This search looks for a transverse speed of sound of 2.44 km/s, within 0.08 km/s, among 11 crystals that contain phosphorus. Each candidate is calculated in turn, using r2SCAN in VASP 6.6.1.

Earlier calculations give the mean nearest-neighbour distance of every candidate. The values are listed below.

```
candidate             mean nearest-neighbour distance (Å)
In4AsP3 (I-42m)                                      2.57
Al3P2N (P3m1)                                        2.13
AlIn3SbP3 (Amm2)                                     2.50
TaNbP2 (Imm2)                                        2.53
AlIn3P4 (P-43m)                                      2.45
MgGeP2 (I-42d)                                       2.38
AlInP2 (P3m1)                                        2.41
In4SbP3 (Amm2)                                       2.59
Mo3PC2 (R32)                                         2.25
ScNiP (half-Heusler)                                 2.45
GaInP2 (P3m1)                                        2.41
```

For crystals that contain phosphorus, earlier results link the two properties. Those with a larger mean nearest-neighbour distance mostly have a lower transverse speed of sound. The next candidate is chosen on this basis.

We start with In4AsP3. It gives 2.59 km/s.

Above the target, so we move to a larger mean nearest-neighbour distance. In4SbP3 has 2.59 Å and gives 2.45 km/s.

The search is complete. This is the crystal it was looking for.